MACE-MPA-0 calculations in MACE, one candidate at a time, are used to find which of 12 crystals of space group Pmmm reaches a transverse speed of sound of 4.5 km/s within 0.1 km/s.

Previously calculated volumes per atom of the candidates are given below.

\begin{tabular}{lr}
\hline
candidate & volume per atom (Å³) \\
\hline
ZrHf3AsC3 & 14.447 \\
MnNiPdPt & 14.036 \\
CoPd3Si8 & 15.426 \\
TiCoPtRu & 13.849 \\
Y3ScIn2N6 & 13.740 \\
FeCoNiPd & 12.527 \\
Fe3Ni5Pt4 & 12.976 \\
TaNb3C4 & 11.370 \\
ZrHfTi2N4 & 10.947 \\
ZrNb3O8 & 12.519 \\
Zr2TiNbO8 & 12.440 \\
FeNiPdIr & 13.401 \\
\hline
\end{tabular}

Among crystals of space group Pmmm, a larger volume per atom has mostly gone with a lower transverse speed of sound in earlier results, and this guides the search.

The calculation begins with MnNiPdPt and yields 2.4 km/s. To raise the result, the next candidate has a smaller volume per atom: TaNb3C4 at 11.370 Å³, yielding 4.5 km/s. This crystal meets the target of 4.5 km/s, ending the search after two runs.